The aim was to find, among 15 crystals of space group I4/mmm, a crystal whose shear modulus equals 106.2 GPa to within 4.0 GPa. Each candidate was calculated in turn using PET-OMat-S in UPET. Earlier calculations provide the volume per atom of each candidate. These are collected in the following table.

| candidate | volume per atom (Å³) |
|---|---|
| Ta2WC3 | 10.977 |
| Nb7Ru | 17.658 |
| CoNi2Cu2 | 11.193 |
| Co2NiPt | 12.163 |
| K2Na4MnCl8 | 27.697 |
| AlCu3Pt4 | 13.921 |
| CaLiZr2Pt12 | 16.252 |
| La12AlGaAs2 | 29.474 |
| CoNi2Ge6 | 15.356 |
| Al2Ni5Pd | 11.909 |
| Co2Rh2Ru | 12.836 |
| Ta3Nb4N7 | 10.968 |
| MnPd4 | 15.106 |
| Al2Fe | 12.755 |
| Nb2VB3 | 11.621 |

For crystals of space group I4/mmm, previous calculations indicate that those with a larger volume per atom mostly have a lower shear modulus, and the next candidate was chosen on this basis.

The first candidate, CoNi2Cu2, gave a shear modulus of 69.7 GPa. Since the value was too low, Ta3Nb4N7 was calculated next, its volume per atom of 10.968 Å³ being smaller. The result was 105.7 GPa. As the value lies within the tolerance, this is the crystal sought, found after two runs.